To find which of 15 films that contain lead reaches an electron affinity of 3.060 eV within 0.100 eV, the candidates are calculated one after another with the unnamed plane-wave code at the r2SCAN+rVV10 level.

As a starting point, the band gap of every candidate is available from earlier calculations, and these values are given in the following table.

| candidate | crystal structure | film | band gap (eV) |
|---|---|---|---|
| Sn3PbO8(010) | Cmmm | 10.4 Å | 0.632 |
| PbSe(110) | rock salt | 13.2 Å | 1.161 |
| PbS(110) | rock salt | 14.6 Å | 0.272 |
| Pb3SeS2(010) | Immm | 6.0 Å | 1.898 |
| Pb7SeS6(100) | C2/m | 8.6 Å | 0.882 |
| MoPbO4(001) | I4_1/a | 15.4 Å | 2.799 |
| Ca2PbO4(010) | Pbam | 19.8 Å | 1.988 |
| SnPb2Te2Se(10-10) | P-3m1 | 7.8 Å | 0.813 |
| SnPb2Se3(11-20) | P-3m1 | 8.5 Å | 1.034 |
| PbO2(010) | Pbcn | 14.8 Å | 0.416 |
| Ti3Pb2O8(110) | C2/m | 16.0 Å | 2.289 |
| SnPbSeS(11-20) | R3m | 8.5 Å | 1.189 |
| CdPbSeS(11-20) | R3m | 8.3 Å | 1.996 |
| Pb5Te3Se2(11-20) | R-3m | 4.5 Å | 1.521 |
| PbTe(110) | rock salt | 13.5 Å | 1.025 |

Earlier results for films that contain lead show that those with a larger band gap mostly have a smaller electron affinity, and this trend guided the choice of candidates.

1. Beginning with PbO2(010), one obtains an electron affinity of 7.231 eV.
2. As the result exceeds the target, the search turns to a crystal with a larger band gap, namely Ti3Pb2O8(110) (2.289 eV), and obtains 3.127 eV.

As this result meets the target within the tolerance, this crystal is the one being looked for, and the search was complete after two runs.